# Target volume per atom of IrMo (R-3m) and the corresponding biaxial strain in the (0001) plane

The task is to find the biaxial strain in the (0001) plane at which the volume per atom of IrMo (R-3m) reaches 15.360 Å³, to within 0.050 Å³. Calculations with PBE in the unnamed code are used to answer it. For this study, calculations are possible at 0, +1.5, +3 and +4.5 % and at no other setting.

The initial run was made at +3 % and gave 15.708 Å³. Because stretching a crystal usually gives it more volume, a value that is too high points towards +1.5 %. That setting is run next and yields 15.374 Å³. This meets the target of 15.360 Å³ within tolerance. The search is complete after two runs.